The aim is to find, among 11 films with (010) faces, a crystal whose electron affinity is 3.122 eV within 0.090 eV. Each candidate is calculated in turn with HSE06@PBE in GPAW 26.7.0. The geometries used here come from an earlier relaxation with PBE.

Previous calculations give the band gap of all candidates. They are shown in the following table.

| candidate | crystal structure | film | band gap (eV) |
|---|---|---|---|
| TlAgSe(010) | Pnma | 7.0 Å | 1.729 |
| SnPb2S3(010) | P2_1/m | 8.4 Å | 1.922 |
| Li2PdO2(010) | Immm | 3.8 Å | 3.178 |
| NaAlO2(010) | Pna2_1 | 10.6 Å | 4.630 |
| ZrHfO4(010) | Pmmn | 5.4 Å | 4.389 |
| TaNO(010) | P2_1/c | 7.6 Å | 1.802 |
| Al2SbP(010) | Cm | 10.4 Å | 1.337 |
| AlBN2(010) | Cm | 8.2 Å | 3.216 |
| Al4As3F3(010) | Cm | 5.9 Å | 1.917 |
| ZnWO4(010) | P2/c | 5.8 Å | 5.207 |
| TlAgTe(010) | Pnma | 7.4 Å | 1.492 |

For films with (010) faces, earlier results link the band gap to the electron affinity. Those with a larger band gap mostly have a smaller electron affinity. The search makes use of this trend.

Candidate 1 is AlBN2(010). Its electron affinity is 2.394 eV. This result is too low, so the next candidate should have a smaller band gap. It is SnPb2S3(010), with a band gap of 1.922 eV, and gives 3.143 eV. The crystal therefore meets the target. No further candidates were examined.